The pressure at which the lattice parameter a of Cr (bcc) reaches 2.807 Å, within 0.001 Å, was determined from r2SCAN calculations performed with VASP 6.6.1. Runs can be performed only at the settings 0, 2, 4, 6 and 8 GPa, and no intermediate values are accessible.

A first run at 0 GPa gave 2.820 Å.

The value obtained so far was too high. Since pressure usually shortens the lattice parameters, the search moved to 4 GPa, which gave 2.807 Å. This result agrees with the target within the tolerance, so that no further runs were required.